The target is a minimum direct gap of 11.675 eV for MgF2 (rutile), with a tolerance of 0.010 eV. We vary the biaxial strain in the (001) plane and compute each setting with G0W0@PBE in VASP. We first relax all structures with r2SCAN and then run the calculations on them. The setup permits runs at -3, -2, -1 and 0 %. No intermediate or further settings enter the calculation.

The first run, at 0 %, gives 11.502 eV.

The first run uses the outermost setting and returns a value that is too low, so every remaining candidate lies on one side of it. The next run uses −2 % and gives 11.673 eV.

That meets the tolerance, so no further run is needed.